Target: a band gap of 1.499 eV for Si4SnC5 (P3m1), within 0.004 eV, reached by adjusting the pressure. Each run is an HSE06@PBE calculation in GPAW. Prior to these calculations, all structures had been relaxed with PBE. Runs are restricted to the settings 0, 1.5, 3 and 6 GPa.

A first run at 1.5 GPa gives 1.478 eV.

Too low. Since one run does not show which way to go, 6 GPa is tried next and gives 1.417 eV.

A linear estimate from the last two runs puts the target near 0.0 GPa. The closest setting available is 0 GPa, which gives 1.498 eV.

This is close enough to the target. The search was completed in three runs.